### A search over crystals that contain titanium for a target electronic permittivity

The search runs over 14 crystals that contain titanium. The target electronic permittivity is 4.57, within 0.20. One candidate at a time gets a PBEsol calculation in the unnamed plane-wave code. We start from what earlier calculations give us. That is the band gap of every candidate, listed below.

| candidate | band gap (eV) |
|---|---|
| K2TiF6 (P-3m1) | 5.01 |
| MgZrTiO5 (Cmc2_1) | 3.31 |
| ZrTiAl4O10 (Amm2) | 3.19 |
| SrTiO3 (Amm2) | 1.92 |
| KTiTlF6 (P3m1) | 3.76 |
| HfTiO4 (Cm) | 3.14 |
| TiGeN2O (Cc) | 2.59 |
| Zr2TiSiO8 (Cmm2) | 2.19 |
| TiSnO4 (I4_1md) | 1.70 |
| ZrTiCo2P2 (P-4m2) | 1.16 |
| Hf3TiO8 (Immm) | 2.65 |
| PbTiO3 (I4/mcm) | 1.50 |
| Mg2Zr3TiO10 (Cm) | 3.39 |
| SrCaTi2O6 (R3) | 3.65 |

For crystals that contain titanium, a larger band gap mostly goes with a lower electronic permittivity. That is what earlier results show. So it guides which candidate we pick.

Take Mg2Zr3TiO10 first. It gives 4.26.

Too low. We move to MgZrTiO5, whose band gap is smaller at 3.31 eV. That gives 4.50.

This meets 4.57 within the tolerance. So the search has found its crystal.